# Setting the biaxial strain in the (001) plane to reach a wanted volume per atom for TiNbMoN3 (Amm2)

We want the biaxial strain in the (001) plane that brings the volume per atom of TiNbMoN3 (Amm2) to 10.11 Å³, with a tolerance of 0.02 Å³. To find it, we run calculations with optB88-vdW in CP2K 2026.2 at several settings. Keep in mind that results can be obtained for -1.6, -0.8, 0, +0.8 and +1.6 % only, so those are the settings we can check.

As a starting point we take +0.8 %, which gives 10.42 Å³. With the result too high, we use a piece of physics: stretching a crystal usually gives it more volume. That puts the next setting at −0.8 %, and the calculation gives 10.18 Å³.

Drawing a straight line through the last two points, we expect the target near −1.27 %. We run the closest setting, −1.6 %, and get 10.06 Å³. The search ends without a match. The target of 10.11 Å³ falls between −1.6 % and −0.8 %, two neighbouring settings, and neither is close enough. The better of them is −1.6 %, at 10.06 Å³. A straight line between their results crosses the target at about −1.27 %.